Target: a surface energy of 1.50 J/m² for RuGe (CsCl type), with a tolerance of 0.01 J/m². The setting to vary is the thickness of a film with (110) faces, and the calculations use r2SCAN in VASP 6.6.1. Only the settings 4.2, 8.5, 12.7 and 17 Å are available, so the search is limited to these values.

At 12.7 Å, the first result is 1.38 J/m². Since the value is too low and one run cannot tell the direction, we also run at 8.5 Å. The result is 1.39 J/m². The step helped but was too small. A run further along, at 4.2 Å, gives 1.50 J/m². The value lies within the tolerance of the target, so no further runs are needed.